**The formation energy of crystals that contain cadmium: locating a match**

Among 13 crystals that contain cadmium, which one has a formation energy of -1.202 eV/atom (within 0.050 eV/atom)? We compute candidates singly with PBE in Quantum ESPRESSO 7.5. Earlier calculations give the volume per atom of each candidate, as the following table lists.

```
candidate   structure  volume per atom (Å³)
CdPbS2            R3m                 30.75
Mg4CdTe5          R3m                 34.84
Cd6HgTe7          R3m                 36.50
MgZn3CdSe5        R3m                 25.38
HgCdTe2           R3m                 36.58
Zn5Cd3O8           Pm                 13.89
BaCdPbO4         I4mm                 16.88
MgCd2CuO4        Amm2                 13.93
In2CdTe4          I-4                 36.99
In2CdGe2     I4_1/amd                 25.41
CdSiO3             Cm                 12.56
CdAu        CsCl type                 19.47
InCd3            R-3m                 23.82
```

To choose candidates, we use a trend from earlier results: among crystals that contain cadmium, a larger volume per atom mostly comes with a higher formation energy.

First we compute MgZn3CdSe5 and find a formation energy of -0.779 eV/atom. Since the value is too high, we choose CdAu, with a smaller volume per atom of 19.47 Å³, and obtain -0.170 eV/atom. The result for CdAu moves away from the target, against the rule of thumb, so the volume per atom is not all that counts. The search continues. We need a smaller volume per atom and take CdSiO3, with 12.56 Å³. It returns -1.780 eV/atom. A straight line through the last two results places the target at a volume per atom of about 15.04 Å³. Among the remaining candidates, MgCd2CuO4 comes nearest, with 13.93 Å³, and gives -1.196 eV/atom. That matches the target -1.202 eV/atom within the tolerance, and the search stops at this crystal after four runs.